**Target minimum optical phonon frequency within crystals of space group P-3m1**

Sought among 8 crystals of space group P-3m1: a minimum optical phonon frequency of 12.10 cm⁻¹, within 2.00 cm⁻¹. Candidates are calculated one at a time with PBE in CP2K. The volume per atom of the candidates, from earlier calculations:

| candidate | volume per atom (Å³) |
|---|---|
| CoNiTe2 | 18.6 |
| Rb2PtGe2 | 44.2 |
| Ca2PbH6 | 14.3 |
| GaInCu2O4 | 13.0 |
| SiGe3 | 23.0 |
| SrCd2P2 | 24.7 |
| Rb2PtSi2 | 41.9 |
| Cs2PdC2 | 31.2 |

In earlier results for crystals of space group P-3m1, volumes per atom and minimum optical phonon frequencies mostly move in opposite directions: a larger volume per atom usually means a lower minimum optical phonon frequency. This guides the choice. Candidate 1 is SiGe3, with a minimum optical phonon frequency of 54.40 cm⁻¹. The result is too high, which points to a larger volume per atom. The next candidate is therefore Rb2PtSi2, with a volume per atom of 41.9 Å³, and it gives 15.36 cm⁻¹. The last two results, joined linearly, point to a volume per atom of about 43.5 Å³. Of those left, Rb2PtGe2 is closest (44.2 Å³). Result 13.18 cm⁻¹. This crystal is the one looked for, and the search ends here.